At what biaxial strain in the (11-20) plane does AlSb (wurtzite) have a strain normal to the plane of 0.3 %, within 0.1 %? r2SCAN+D4 runs in VASP are used to find out. At -1, -0.5, +0.5 and +1 % a run is possible, and at no other setting.

The first run, at +1 %, gives -0.6 %. So far the result is too low, and a crystal that is stretched in a plane usually gets thinner across it. That points to +0.5 %, which gives -0.3 %. By a linear estimate, the target lies near -0.50 %. The next run uses the nearest setting, -0.5 %, and returns 0.3 %. That is within the tolerance of the target, so the search ends.